**Screening of crystals of space group Cm for a target band gap**

Which of 13 crystals of space group Cm has a band gap of 1.75 eV, within 0.07 eV? Candidates were calculated one at a time using PBE+D4 in CP2K. All calculations used structures previously relaxed at the PBE level. The mean atomic mass of each candidate was already known and is listed below.

| candidate | mean atomic mass (u) |
|---|---|
| Al4Ga4As3P5 | 47.9 |
| GaIn2As3 | 87.4 |
| Al2In6AsN7 | 57.2 |
| Cs2Na2Sb2O5 | 57.8 |
| AlGa4Sb3AsP | 77.7 |
| Al4InAs2P3 | 46.6 |
| Ga4In4As3P5 | 69.9 |
| Al2Ga5InN8 | 39.3 |
| Al2Ga5InP8 | 47.8 |
| Al6SbAsP4 | 40.2 |
| Al2GaAs3 | 58.1 |
| Al2InN3 | 35.1 |
| Al2Ga5InAs8 | 69.8 |

For crystals of space group Cm, earlier results indicated that the band gap was mostly smaller where the mean atomic mass was higher. The search made use of this. The initial candidate, Ga4In4As3P5, yielded a band gap of 0.21 eV. Since the value fell short of the target, Al6SbAsP4 was chosen for its lower mean atomic mass of 40.2 u. The result was 0.70 eV. Too low. The next candidate, Al2InN3, had a lower mean atomic mass (35.1 u) and gave 1.72 eV. Al2InN3 gave 1.72 eV and met the target. The search was closed after three runs.